The task: find the share of Be replaced by Zn at which BeCu (CsCl type) has a bulk modulus of 136.7 GPa, give or take 0.9 GPa. Calculations with PBEsol, run in VASP, will answer it. For this question, the allowed settings are 0, 33.3, 66.7 and 100 %. A run at any other setting is not possible.

At 33.3 %, the first run comes out at 148.0 GPa. This value is above the target, and one point alone does not show the direction to move. A second run at 100 % gives 136.4 GPa. This result is close enough to the target of 136.7 GPa, and the search stops here after two runs. If we interpolate between the runs, the setting for exactly 136.7 GPa comes out at about 98.3 %.